We look for the biaxial strain in its plane at which the electron affinity of ZrHfSnSe6 (single layer) equals 5.489 eV, allowing a tolerance of 0.008 eV. The answer comes from calculations with PBEsol in VASP. The runs were limited to 0, +1.5, +3 and +4.5 %, and any answer has to be chosen from among these settings.

We begin at +1.5 %, where the calculation gives 5.401 eV. Since the result is too low and a single run gives no direction, the next calculation is at +4.5 %. The result is 5.490 eV. Since this lies within the tolerance, the search is finished.